We want the biaxial strain in the (010) plane at which Ag2PdP2O7 (C2/c) has an in-plane stress of −0.868 GPa, to within 0.100 GPa. The runs below use PBE in VASP 6.6.1. For this question, the choice is limited to -2, -1, +1 and +2 %, since those are the only settings at which runs are possible.

A first calculation at −2 % returns −1.625 GPa. The current value is too low, and more stretching needs more tensile stress. This points to +1 % as the next setting. The run gives 0.764 GPa.

Drawing a straight line through the last two results, the target falls at about −1.0 %. The nearest setting we can use is −1 %. It gives −0.857 GPa. That result is close enough to the target, and the search ends.